Goal: a volume per atom of 8.92 Å³, within 0.70 Å³, among 11 crystals that contain oxygen. Method PBE, program VASP, one crystal per run.

Mean atomic mass of each candidate, already known:

| candidate | mean atomic mass (u) |
|---|---|
| InGaZnO4 (R3m) | 45 |
| Be2SO3 (P4/mmm) | 16 |
| Mg2Ga2O3 (Cmmm) | 34 |
| CdSb2O4 (Pbam) | 60 |
| Li2ZnO2 (P-3m1) | 22 |
| B5O (P1) | 12 |
| SnPb2O3 (P-6m2) | 97 |
| Cd4O3 (P-62m) | 71 |
| Sr2O (rutile) | 64 |
| Zn4SO3 (P3m1) | 43 |
| AgO (Cccm) | 62 |

Guide for the search: in earlier results for crystals that contain oxygen, volume per atom mostly rises with mean atomic mass, a higher mean atomic mass going with a larger volume per atom.

CdSb2O4 first. Result 17.46 Å³.

Above target, so lower mean atomic mass next: Mg2Ga2O3, mean atomic mass 34 u, gives 17.76 Å³.

Away from the target with Mg2Ga2O3, contrary to what mean atomic mass suggested. Continuing the search. Since the value is too high, we choose B5O, with a lower mean atomic mass of 12 u, and obtain 8.96 Å³.

Accepted as the crystal looked for. Total: three runs.